**Crystals of space group P-4m2 with a target mean nearest-neighbour distance: a computational search**

To identify which of 9 crystals of space group P-4m2 has a mean nearest-neighbour distance of 1.9727 Å within 0.0200 Å, we compute the mean nearest-neighbour distance of individual candidates sequentially with PET-MAD-S 1.6+D3(BJ) in UPET 0.3.1. The candidates and their known mean atomic mass are listed as follows.

```
candidate   mean atomic mass (u)
MgZnO2                        30
Sc2AlInN4                     36
TiSiS4                        34
CdHgCl4                       76
Ba2Hf2N3F3                    73
Al2AsP                        40
GaBN2                         27
MgHgS2                        72
Be2TeSe                       56
```

The choice of the next candidate is informed by earlier results for crystals of space group P-4m2, in which the mean nearest-neighbour distance tends to be larger where the mean atomic mass is higher.

Calculation of the mean nearest-neighbour distance of CdHgCl4, the first candidate, gives 2.5333 Å.

This result is too high, so a crystal with a lower mean atomic mass is chosen next: TiSiS4, with a mean atomic mass of 34 u. It gives 2.2151 Å.

With the result too high, GaBN2 is selected for its lower mean atomic mass (27 u). Its calculated value is 1.6997 Å.

The linear estimate based on the preceding two results gives a mean atomic mass of roughly 31 u. We therefore calculate MgZnO2 (30 u), the closest remaining candidate, and obtain 1.9626 Å.

Its result meets the target of 1.9727 Å, so this is the crystal that was looked for.